This study searches 11 crystals that contain oxygen for a band gap of 3.7 eV within 0.2 eV. Each candidate is evaluated in turn with LDA as implemented in SIESTA. The mean nearest-neighbour distance of each candidate, known from earlier calculations, is listed below.

| candidate | structure | mean nearest-neighbour distance (Å) |
|---|---|---|
| WO2 | fluorite | 2.10 |
| Al2PbO4 | Ama2 | 1.84 |
| Ba3Ta2SnO9 | P-3m1 | 2.16 |
| GeSnBr2O2 | P4mm | 2.43 |
| SrTiO3 | P4mm | 2.08 |
| ScGa2InO6 | R3 | 1.96 |
| Mg2SiO4 | spinel | 1.77 |
| Si2N2O | Cmc2_1 | 1.66 |
| SiGeO4 | Cmmm | 1.80 |
| BaNb2PbO6 | P4/mmm | 2.18 |
| Al2O3 | R-3 | 1.83 |

Earlier results for crystals that contain oxygen indicate that those with a larger mean nearest-neighbour distance mostly have a smaller band gap, and this trend guides the choice of candidates.

The first candidate, Si2N2O, gives a band gap of 5.7 eV.

With the value too high, a larger mean nearest-neighbour distance is sought, and Al2PbO4 (1.84 Å) is selected. It returns 3.7 eV.

This crystal therefore meets the criterion of 3.7 eV, and the search concludes after two runs.